## Finding a target Young's modulus among crystals that contain aluminium

Sought here is a crystal among 9 crystals that contain aluminium with a Young's modulus of 207 GPa, within 3 GPa. Values come from EAM in LAMMPS, one candidate at a time.

From earlier calculations, each candidate has a known volume per atom:

```
candidate           volume per atom (Å³)
Al14NiPt (Cmmm)                     15.9
Al7Co (C2/m)                        15.3
Al2Ni3Pt3 (Pmmm)                    13.4
AlCu2Ag (R3m)                       14.6
Al5Ag2 (R-3m)                       16.7
AlFeCo3Pd3 (P-4m2)                  13.3
AlCoNiPt (Pmm2)                     13.1
Al7Ag (Cmmm)                        16.7
Al3CoNi2 (P2/m)                     11.5
```

Among crystals that contain aluminium, earlier results show that a larger volume per atom mostly goes with a lower Young's modulus, and the choice follows this.

First up: Al7Ag, with a Young's modulus of 72 GPa. Too low. Turning to a smaller volume per atom, the next candidate is Al3CoNi2 (11.5 Å³), which gives 207 GPa. This is the crystal that was looked for. It meets 207 GPa, and the search needed two runs.